The task is to find the pressure at which SiS2 (P2_1/c) has a lattice parameter b of 7.859 Å, to within 0.040 Å. Calculations with rVV10, performed in VASP, provide the answer. The setup permits calculations at 0, 2, 4 and 8 GPa, and no other values can be chosen.

A first calculation is made at 2 GPa. The result is 7.550 Å.

It is known that pressure usually shortens the lattice parameters. With the present value too low, the search therefore continues with 0 GPa, and the result is 7.848 Å.

The result falls within the tolerance, and the search stops after two runs.